Among 13 crystals of space group P-6m2, a crystal with a density of 2.45 g/cm³, within 0.50 g/cm³, is sought. Candidates are calculated one after the other with PW91 in SIESTA 5.4.2.

The table below lists the known mean atomic mass of each candidate.

| candidate | mean atomic mass (u) |
|---|---|
| HfAlW | 129.8 |
| Ti2V | 48.9 |
| TaInSe2 | 113.4 |
| ScV2BrN2 | 42.5 |
| MgHfHg6 | 175.8 |
| Ir4SiGe | 144.9 |
| Hf2V | 136.0 |
| ZrRuN2 | 55.1 |
| SiGeO4 | 27.5 |
| Co2PI | 68.9 |
| ZrGeN2 | 48.0 |
| BeSiN2 | 16.3 |
| Zr2V | 77.8 |

Earlier results for crystals of space group P-6m2 show that those with a higher mean atomic mass mostly have a higher density. This trend is used to guide the choice of candidates. A first calculation was made for ZrRuN2, giving 8.11 g/cm³. Since the result was too high, BeSiN2 was chosen next for its lower mean atomic mass of 16.3 u. A value of 2.77 g/cm³ was obtained. Since this crystal meets the target, it is taken as the result of the search, which required two runs.